GaInP2 (P-4m2): locating a target volume per atom as a function of biaxial strain in the (001) plane

The biaxial strain in the (001) plane required for the volume per atom of GaInP2 (P-4m2) to reach 23.93 Å³, within a tolerance of 0.05 Å³, is located by a series of PBE runs in CP2K 2026.2. The accessible settings were limited to -2, -1, 0, +1 and +2 %, and no intermediate values were considered.

A value of 23.66 Å³ results from the initial calculation at 0 %. +1 % was tried next, because the value so far was too low and stretching a crystal usually gives it more volume. It gave 23.91 Å³. The result falls within the tolerance, and the search was terminated at this point.